We look for a Debye temperature of 439.3 K, within 7.0 K, among 12 crystals that contain hafnium. Each candidate gets its own PET-MAD-S 1.6 calculation in UPET. The table lists the mean nearest-neighbour distance of each candidate from earlier calculations.

```
candidate,mean nearest-neighbour distance (Å)
HfTiNbN3 (P3m1),2.173
ScHfB2 (Pmc2_1),2.153
Hf2W (Cmmm),2.832
BaSrHf2O6 (P4/mmm),2.234
HfMoSiC (R3m),2.289
ZrHfTa2Si2 (Fmm2),2.661
ZrHf2C2N (I4mm),2.294
HfNF (half-Heusler),2.224
Zr2HfCN2 (I4/mmm),2.286
HfTa2NbC4 (R3m),2.244
HfTiWMoSi4 (Pmm2),2.606
Hf2V2Si3Ge (Pm),2.496
```

We rely on a trend seen in crystals that contain hafnium. There, the Debye temperature is mostly lower when the mean nearest-neighbour distance is larger. The trend applies only to crystals that contain hafnium. HfTiWMoSi4 is calculated first and gives 379.6 K. Too low. Next comes Hf2V2Si3Ge, whose mean nearest-neighbour distance is smaller at 2.496 Å. Its result is 435.9 K. The result matches the target within the tolerance. The search ends with this crystal after two runs.